## Which of the crystals that contain silver has the wanted density

Target: density equal to 12.487 g/cm³ within 0.400 g/cm³, among 13 crystals that contain silver. Method PBEsol, code Quantum ESPRESSO, one candidate per run. For guidance, the known mean atomic mass of every candidate is listed below.

```
candidate           mean atomic mass (u)
Ag2AuSn (Heusler)                 132.85
In2Ag3Au2Pd3 (Pm)                 126.65
LiAgCS3 (Cc)                       37.17
Li3AgF4 (Im-3m)                    25.59
Al2CoAg (P4/mmm)                   55.19
Co3Ag (Pmmm)                       71.17
TiAgIr2 (P4/mmm)                  135.04
NaAgO (P-43m)                      48.95
TaCuAg2Se4 (P-42m)                 97.02
AgHg (CsCl type)                  154.23
YAgSO (P3m1)                       61.21
TaAg3Se4 (P-43m)                  102.56
Cd3Cu7Ag2 (P-4m2)                  83.15
```

Among crystals that contain silver, a higher mean atomic mass has mostly gone with a higher density in earlier results, so the search uses that.

First candidate: AgHg, with a density of 13.645 g/cm³.

Too high, so next a crystal with a lower mean atomic mass: TiAgIr2 (135.04 u), which gives 15.330 g/cm³.

The result for TiAgIr2 moved away from the target, against the rule of thumb, so mean atomic mass is not the only factor. Since the value is too high, a lower mean atomic mass is needed. TaCuAg2Se4, with 97.02 u, gives 6.204 g/cm³.

Linear estimate from the last two points: mean atomic mass about 123.20 u. Nearest candidate left: In2Ag3Au2Pd3 at 126.65 u. Result: 12.380 g/cm³.

This crystal meets the target within the tolerance. Total: four runs.